### What biaxial strain in the (0001) plane gives WSe2 (P6_3/mmc) the wanted mean nearest-neighbour distance

For WSe2 (P6_3/mmc) I look for the biaxial strain in the (0001) plane that brings the mean nearest-neighbour distance to 2.504 Å, give or take 0.001 Å, using LDA in VASP. I can only run the calculations at -2, -1, 0, +1 and +2 %.

I start at 0 %, which gives 2.514 Å.

Stretching a crystal usually moves its atoms apart. With the current value too high, that points me to -2 %, and the run there gives 2.504 Å. The result matches the target of 2.504 Å closely enough, so I end the search.